## Finding the pressure at which Pb2SeS (R-3m) reaches a target maximum zone-centre phonon frequency without LO shift

We want the pressure at which Pb2SeS (R-3m) has a maximum zone-centre phonon frequency without LO shift of 209.35 cm⁻¹, give or take 1.00 cm⁻¹. To find it we run PBEsol calculations with ABINIT. Keep in mind, though, that runs are possible at 0, 1.5, 3 and 4.5 GPa and nowhere in between.

Our opening run at 0 GPa yields 187.61 cm⁻¹. An extreme setting was tried first, and its value is too low. The search therefore moves to the remaining side, starting with 1.5 GPa, which yields 195.28 cm⁻¹. The linear estimate from the last two runs is about 4.3 GPa. We take 4.5 GPa, as close as we can get, which gives 209.26 cm⁻¹. This lands close enough to 209.35 cm⁻¹, so we are done after three runs.